The task is to find the biaxial strain in the (001) plane at which the mean nearest-neighbour distance of Y2Si2O7 (P2_1/c) reaches 1.748 Å, within 0.001 Å. This is determined by calculations with PET-OMat-S in UPET 0.3.1. Settings other than -2.25, -1.5, -0.75 and 0 % cannot be run.

The search starts at 0 %, with a result of 1.755 Å. Given that the present value is too high and that stretching a crystal usually moves its atoms apart, the appropriate next setting is -0.75 %. It gives 1.752 Å.

A linear estimate from the last two points puts the target near -1.75 %. The run at -1.5 %, the closest available setting, gives 1.748 Å. The result is within the tolerance, so no further runs are needed. Total: three runs.

All runs are summarised below in the order of execution.

| strain (%) | mean nearest-neighbour distance (Å) |
|---|---|
| 0 | 1.755 |
| -0.75 | 1.752 |
| -1.5 | 1.748 |